## Among sheets that contain selenium, a crystal with the wanted effective hole mass

Which of 11 sheets that contain selenium has an effective hole mass of 0.64 mₑ, within 0.02 mₑ? To answer this, we run LDA calculations in GPAW, one candidate at a time. We first relax all structures with r2SCAN+D3(BJ) and then carry out the calculations on them. The following table shows the minimum direct gap of the candidates, which earlier calculations provide.

| candidate | form | minimum direct gap (eV) |
|---|---|---|
| WMoSe4 | single layer | 1.5 |
| AlSe | 3 layers | 2.1 |
| BiSb3Te5Se | single layer | 0.9 |
| Sn4Se7S | single layer | 0.9 |
| HfSe2 | 4 layers | 1.2 |
| MoSe2 | single layer | 1.5 |
| W2MoSeS5 | single layer | 1.7 |
| ZrHf4Se10 | 2 layers | 0.8 |
| Sb6Te4Se4S | 2 layers | 0.5 |
| Hf3SeS5 | 2 layers | 1.4 |
| HfPtSe2S2 | single layer | 0.9 |

To choose the next candidate, I rely on earlier results for sheets that contain selenium: those with a larger minimum direct gap mostly have a larger effective hole mass.

Our first calculation treats HfSe2 and gives an effective hole mass of 0.16 mₑ. With the result below the target, we turn to a larger minimum direct gap. The candidate W2MoSeS5 has a minimum direct gap of 1.7 eV and gives 0.65 mₑ. That is close enough to 0.64 mₑ, and the search ends with this crystal.